Which share of As replaced by Sb puts the longitudinal speed of sound of In2AsP (P3m1) at 4.07 km/s, within 0.04 km/s? Calculations with SevenNet-0 in SevenNet 0.13.0 settle it. Runs are only available at 0, 33.3, 66.7 and 100 %.

Starting at 66.7 %: 3.43 km/s.
Too low, but one run can't show which way to move. A second run at 33.3 %: 3.72 km/s.
Right direction, but not far enough, so next is 0 %: 4.05 km/s.
That is within the tolerance, so the search stops here.